Among 12 crystals of four elements, the aim is to find one with a minimum optical phonon frequency of 27.69 cm⁻¹, within 5.00 cm⁻¹. The minimum optical phonon frequency is calculated with PET-OMat-S in UPET 0.3.1, one candidate at a time.

The starting point is the bulk modulus of each candidate, taken from earlier calculations. The table lists them.

```
candidate,structure,bulk modulus (GPa)
Al3AsPN,Imm2,95
ZrTiVSi3,Amm2,130
Cs2ZrPCl,P-6m2,23
Mg2Cu4Te3S3,P3m1,55
Zn2GeSnN4,Pc,142
Ta2NiSnO8,C2/m,73
CoNiRuSi6,I4mm,150
Li2TaPO6,R-3,181
ZrTi2VSi4,Cmmm,128
NbW3CN3,P3m1,344
Al4SbAs2P,P-42m,64
AlGa3P3N,Pmm2,90
```

Earlier work on crystals of four elements links the bulk modulus to the minimum optical phonon frequency. Where the bulk modulus is higher, the minimum optical phonon frequency is mostly higher as well. This guides the selection. Zn2GeSnN4 is calculated first. The result is 106.16 cm⁻¹. The value exceeds the target, so the search moves to a lower bulk modulus. The next candidate, Cs2ZrPCl, has 23 GPa. It yields 27.92 cm⁻¹. With this result the sought crystal is found. The search is complete.